## Finding the pressure at which ZnO (wurtzite) has a given lattice parameter c

Find the pressure for which the lattice parameter c of ZnO (wurtzite) equals 5.19 Å, within 0.01 Å. The calculations use PET-MAD-S 1.6+D3(BJ) and run in UPET 0.3.1. Only the following settings can be computed: 0, 2.5, 5 and 7.5 GPa.

First, a run at 7.5 GPa. This gives 5.11 Å. We have a value that is too low. It is known that pressure usually shortens the lattice parameters. This points to 2.5 GPa as the next setting. That run gives 5.17 Å.

Fit a straight line to the last two points. The target falls at about 0.8 GPa. So the next run is at 0 GPa. It gives 5.20 Å. The target of 5.19 Å is reached within the tolerance. The search ends after three runs.